## A target work function among films that contain silicon

Target: a work function of 4.241 eV, within 0.030 eV, among 12 films that contain silicon. Candidates are computed in turn with PBEsol in GPAW 26.7.0. Earlier calculations already provide the mean nearest-neighbour distances of the candidates, shown here:

| candidate | crystal structure | film | mean nearest-neighbour distance (Å) |
|---|---|---|---|
| NbWSi4(100) | Cmmm | 9.1 Å | 2.58 |
| Si5Ge4C(100) | Imm2 | 7.5 Å | 2.19 |
| Si2GeC(10-10) | P6_3mc | 11.8 Å | 2.02 |
| Ir2RuSi6(100) | I4/mmm | 7.9 Å | 2.40 |
| WSiGe(110) | I4mm | 13.8 Å | 2.57 |
| Li2Si(11-20) | R-3m | 6.5 Å | 2.47 |
| CrSi2(0001) | P6_222 | 10.5 Å | 2.39 |
| Ti2VSi3(010) | Amm2 | 3.7 Å | 2.54 |
| W2Si3Ge(010) | Amm2 | 9.1 Å | 2.53 |
| NiSi2P3(010) | Imm2 | 11.1 Å | 2.24 |
| CoPdSiGe(100) | P2_1 | 14.1 Å | 2.38 |
| TiIrSi2(010) | P2_1/m | 8.0 Å | 2.41 |

Earlier results for films that contain silicon show that a larger mean nearest-neighbour distance mostly goes with a smaller work function, which guides the choice.

First candidate: CoPdSiGe(100), with a work function of 4.699 eV. The result is too high. Next comes W2Si3Ge(010), whose mean nearest-neighbour distance is larger (2.53 Å). It gives 4.445 eV. This is too high. The next candidate should have a larger mean nearest-neighbour distance. WSiGe(110), at 2.57 Å, gives 4.434 eV. To come down, the next choice is NbWSi4(100), whose mean nearest-neighbour distance of 2.58 Å is larger. It gives 4.253 eV. This crystal fits the target, so the search stops here.